The volume per atom of Cd5TeSe2S2 (I-4m2) is to be brought to 27.795 Å³, within 0.010 Å³, by a suitable choice of strain along [001] under uniaxial stress. The calculations use PBEsol in the unnamed code. For this question the available settings are -4.5, -3, -1.5 and 0 %. No other values can be computed.

The search starts at -3 %, with a result of 27.628 Å³. It is known that stretching a crystal usually gives it more volume. As the value obtained so far is too low, the search moves to -1.5 %, and the result there is 27.711 Å³. The last two results, joined by a straight line, reach the target at about 0.0 %. A run at 0 %, the nearest setting, gives 27.790 Å³. This is close enough to the target to fall within the tolerance, and the search finishes with three runs.

The runs described so far are gathered below, listed in the order in which they were performed.

```
strain (%)	volume per atom (Å³)
-3	27.628
-1.5	27.711
0	27.790
```